Among 13 crystals of space group I4/mcm, a crystal with a band gap of 2.074 eV ± 0.100 eV is sought. Candidates are calculated one after another using FLEUR at the WC level. The crystal structures used here had previously been relaxed with PBE.

Known values of the mean atomic mass for all candidates are given in the following table.

```
candidate,mean atomic mass (u)
LaAlO3,43
Ta2Si,130
Ta2Ag,157
SrSnO3,51
CaTiO3,27
SrRuO3,47
FeSn2,98
ScAlO3,24
SrZrO3,45
Ni2B,43
PbZrO3,69
SrHfO3,63
Ta2Co,140
```

Among crystals of space group I4/mcm, a higher mean atomic mass has mostly been found together with a smaller band gap in earlier results, and the search is guided accordingly.

Ta2Co was calculated first and yielded 0.000 eV.

To bring the value up, the next pick had a lower mean atomic mass. It was PbZrO3, whose mean atomic mass was 69 u, and the result was 2.083 eV.

The target of 2.074 eV is thereby met within the tolerance, and this crystal is identified as the one sought.